# Determination of the pressure that yields a target Drude plasma energy in TiRu (CsCl type)

We determine the pressure at which the Drude plasma energy of TiRu (CsCl type) reaches 5.045 eV to within 0.008 eV, using PBEsol calculations performed with the unnamed code. Runs could be performed exclusively at 0, 1.5, 3 and 4.5 GPa, and no intermediate settings were considered.

The search starts at 0 GPa and returns 4.968 eV. A result that is too low at the outermost setting leaves only one direction open. The subsequent run therefore used 3 GPa, for which the value was 5.061 eV.

The target lies between the results at 0 GPa and 3 GPa, so the next run is made at 1.5 GPa, between them. It gives 5.019 eV. Results for the neighbouring settings 1.5 GPa and 3 GPa lie on either side of the target of 5.045 eV, and neither is within the tolerance. The best available setting is thus 3 GPa, which gives 5.061 eV. Interpolating linearly between the two results yields an estimate of about 2.4 GPa.